# Search for a target density of states near the Fermi level among crystals that contain scandium

The aim is to find, among 8 crystals that contain scandium, one with a density of states near the Fermi level of 0.7 states/eV per atom within 0.1 states/eV per atom. Candidates are calculated one after the other with PBE in GPAW. The crystal structures were relaxed beforehand with LDA.

Each candidate's mean atomic mass is known beforehand and is given here.

| candidate | mean atomic mass (u) |
|---|---|
| Sc3AuN (Pm-3m) | 69.2 |
| ScCoTeSe (P3m1) | 77.6 |
| La3Sc (P6_3/mmc) | 115.4 |
| Sc2VN3 (P-3m1) | 30.5 |
| YSc2N3 (I4/mmm) | 36.8 |
| Sc3AlN (Pm-3m) | 35.2 |
| ScTa2Fe (P4/mmm) | 115.7 |
| Sc3InN (Pm-3m) | 52.7 |

The choice is guided by earlier results for crystals that contain scandium, in which a higher mean atomic mass mostly coincides with a higher density of states near the Fermi level.

1. For the first candidate, YSc2N3, the density of states near the Fermi level comes out as 0.0 states/eV per atom.
2. The value is too low, so we turn to ScCoTeSe, whose mean atomic mass is higher at 77.6 u. Its result is 0.8 states/eV per atom.

With a result inside the tolerance, this is the crystal sought, found after two runs.